# Selection by effective electron mass among crystals of space group R3m

The search concerns which of 13 crystals of space group R3m has an effective electron mass of 0.184 mₑ to within 0.030 mₑ. Candidates are evaluated one by one using PBEsol in CP2K 2026.2. Values of the minimum direct gap from earlier calculations are given below for all candidates.

| candidate | minimum direct gap (eV) |
|---|---|
| Cd5Se2S3 | 0.497 |
| ScAlN2 | 3.082 |
| CsBrO3 | 3.721 |
| NaNbO3 | 3.224 |
| Cu2IBr | 0.332 |
| BaSnPCl | 1.185 |
| KPO3 | 3.206 |
| K4CdAsP | 0.812 |
| Tl3AsS3 | 0.642 |
| Si4SnC5 | 2.266 |
| Cd2Pb3Te2S3 | 0.755 |
| YScN2 | 2.165 |
| GaBAsP | 1.106 |

The choice of candidates is guided by earlier results for crystals of space group R3m, in which those with a larger minimum direct gap mostly show a larger effective electron mass.

1. For GaBAsP, chosen as the starting candidate, the effective electron mass is found to be 0.302 mₑ.
2. Since this result is too high, a crystal with a smaller minimum direct gap is selected next: Cd2Pb3Te2S3, with 0.755 eV, which gives 0.199 mₑ.

With this value, the target of 0.184 mₑ is reached, and this crystal was taken as the answer after two runs.